This search fixes the pressure for which In2Ge2O7 (C2/m) reaches a band gap of 2.455 eV, give or take 0.020 eV. Calculations: PBEsol, VASP 6.6.1. The only settings we can calculate are 0, 5, 10 and 15 GPa.

Starting point 0 GPa. Result: 1.986 eV. At the extreme setting tried first, the value is too low, so only one direction is open. The next run takes 5 GPa and returns 2.241 eV. From the last two runs a straight line gives roughly 9.2 GPa. We take 10 GPa as the nearest setting. Result: 2.378 eV. A straight line through the last two runs reaches the target at about 12.8 GPa. The nearest available setting is 15 GPa, and it gives 2.445 eV. This is within the tolerance, so the search stops here.